Among 12 crystals with the cubic Laves structure, the search looks for one with a maximum zone-centre phonon frequency without LO shift of 171.9 cm⁻¹, within 7.0 cm⁻¹. Each candidate is calculated separately with PBE in VASP 6.6.1. The following table lists the mean nearest-neighbour distance for each candidate, taken from earlier calculations.

\begin{tabular}{lr}
\hline
candidate & mean nearest-neighbour distance (Å) \\
\hline
CaPd2 & 2.89 \\
KPb2 & 3.60 \\
HfCr2 & 2.65 \\
HfW2 & 2.85 \\
NaCd2 & 3.18 \\
NaAu2 & 2.97 \\
TaZn2 & 2.66 \\
TaV2 & 2.67 \\
HfMo2 & 2.83 \\
Au2Bi & 3.02 \\
NaPt2 & 2.83 \\
LiPt2 & 2.78 \\
\hline
\end{tabular}

In crystals with the cubic Laves structure, the maximum zone-centre phonon frequency without LO shift is mostly lower when the mean nearest-neighbour distance is larger, as earlier results show. The search uses this trend to pick candidates.

The search starts with NaAu2, which gives 190.8 cm⁻¹.

The result is too high, so the next candidate has a larger mean nearest-neighbour distance: Au2Bi, with 3.02 Å. It gives 171.7 cm⁻¹.

This crystal meets the target of 171.9 cm⁻¹, found after two runs.